### Which biaxial strain in the (100) plane yields the wanted mean nearest-neighbour distance in TiO2 (P4_2/mnm)

The goal is the biaxial strain in the (100) plane at which TiO2 (P4_2/mnm) has a mean nearest-neighbour distance of 1.9348 Å, to within 0.0030 Å. Each run uses PET-MAD-S 1.6 in UPET. Runs are possible only at -3, -1.5, 0, +1.5 and +3 %.

Start at 0 %. This gives 1.9472 Å. Current value: too high. Because stretching a crystal usually moves its atoms apart, we move to -1.5 %. Result: 1.9340 Å. This meets the target, 1.9348 Å, within the tolerance. The search took two runs. By interpolation, the exact target of 1.9348 Å lies at about -1.41 %.